We want to find the biaxial strain in the (001) plane at which ZnS (zinc blende) has a minimum direct gap of 2.712 eV, give or take 0.004 eV. To find it, we run r2SCAN in VASP. Runs exist for -1.2, 0, +1.2 and +2.4 %. Those are the only settings we can pick from.

Our first setting is +2.4 %, and it gives 2.507 eV. So the opening run was at the edge of the range, and it gave too low a value. There is no room to go further out, which means every remaining candidate is on one side. We take +1.2 % next and get 2.607 eV. Using a straight line through the two latest runs, we'd expect the target at about −0.1 %. We run the nearest setting, 0 %, and get 2.712 eV. That meets the target of 2.712 eV within the tolerance. The search took three runs in total.